### Which of the crystals of space group P6/mmm has the wanted maximum zone-centre phonon frequency without LO shift

The target is a maximum zone-centre phonon frequency without LO shift of 241 cm⁻¹, within 20 cm⁻¹, and the candidates are 13 crystals of space group P6/mmm. Calculations with PET-OMat-S in UPET are run for one of them at a time. The table below gives the bulk modulus of the candidates, as found in earlier calculations.

| candidate | bulk modulus (GPa) |
|---|---|
| CaTiGa4 | 60.2 |
| HfMn6Ga6 | 108.9 |
| LaCu3Sn2 | 75.4 |
| NbB2 | 262.9 |
| WB2 | 265.6 |
| HfMn6Ge2Sn4 | 100.4 |
| SrZrNi10 | 146.1 |
| LuCo3Ag2 | 121.0 |
| EuCo3Ag2 | 96.4 |
| KCo2Hg9 | 31.7 |
| ZrFe6Si6 | 182.6 |
| MgGa6Co6 | 122.5 |
| Hf4Tl3 | 99.4 |

In earlier results for crystals of space group P6/mmm, the bulk modulus and the maximum zone-centre phonon frequency without LO shift mostly rise together: a higher bulk modulus tends to come with a higher maximum zone-centre phonon frequency without LO shift. This informs which candidate we take.

1. For NbB2, the first candidate, the maximum zone-centre phonon frequency without LO shift is 767 cm⁻¹.
2. That is too high, so we turn to a crystal with a lower bulk modulus: LaCu3Sn2, whose bulk modulus is 75.4 GPa. It gives 213 cm⁻¹.
3. Treating the last two results as lying on a straight line, we expect the target near a bulk modulus of 84.9 GPa. We take EuCo3Ag2, whose bulk modulus of 96.4 GPa is closest, and get 240 cm⁻¹.

This is the crystal we were looking for, and the search ends here.